We sought the share of In replaced by Sc at which the density of In2FeS4 (spinel) reached 4.2 g/cm³ to within 0.1 g/cm³, using PBE calculations in GPAW. Runs were possible only at 0, 25, 50, 75 and 100 %.

A first run at 50 % gave 3.8 g/cm³.

As the value was too low and the direction unclear, we made a second run at 75 %. The result was 3.5 g/cm³.

Following a straight line through the previous two runs to about 17 %, we ran at the nearest setting, 25 %, and obtained 4.2 g/cm³.

This met the target of 4.2 g/cm³ within the tolerance after three runs in total.